Our task is to find the share of Rb replaced by Cs for which the mean nearest-neighbour distance of Rb5Ca2As3 (I4/mmm) comes to 3.3902 Å, allowing a deviation of 0.0040 Å. The calculations are done with AM05 in SIESTA. Keep in mind that the search is limited to the settings 0, 20, 60, 80 and 100 %, because runs can only be carried out at these.

Our first calculation is at 0 %. The result is 3.3786 Å.
We started at the edge of the range of settings. That result was too low, which left only the settings on one side as candidates. Of these, 20 % came next, with a result of 3.3912 Å.
The value is within the tolerance, which completes the search after two runs.
For exactly 3.3902 Å, interpolation between the runs points to roughly 18.4 %.